# Finding the thickness of a film with (100) faces that gives ZrGe (Pnma) the surface energy we want

We now use GPAW and PBEsol to find out at what thickness of a film with (100) faces the surface energy of ZrGe (Pnma) comes to 2.25 J/m², allowing a tolerance of 0.01 J/m². Only the following settings are available for the runs: 3.5, 7, 10.5 and 14 Å.

At 14 Å, the first run comes out at 2.29 J/m².

Our first run sat at one end of the range of settings, and the value it gave was too high. The only way forward is towards the other end, so we try 7 Å next and obtain 2.25 J/m². This is near enough to 2.25 J/m², so we stop after two runs.